Our question concerns GaAlN2 (P3m1): what share of Ga replaced by In brings its mean nearest-neighbour distance to 1.911 Å, give or take 0.003 Å? To find out, we run SevenNet-l3i5+D3(BJ) calculations in SevenNet. For this task, the runs have been set up at 0, 25, 50, 75 and 100 % and at no other settings.

The first calculation, at 50 %, yields 1.928 Å.

That is above the target, but one point is not enough to know in which direction to move. A second run at 100 % gives 1.974 Å.

The linear estimate based on the last two runs is about 32 %. Since 25 % is the nearest setting we have, we run there and find 1.918 Å.

The last step went in the right direction but not far enough, so we go on to 0 %, which gives 1.910 Å.

This meets the target of 1.911 Å within the tolerance, and the search is complete.

An interpolation between the runs places the exact value of 1.911 Å at about 3.1 %.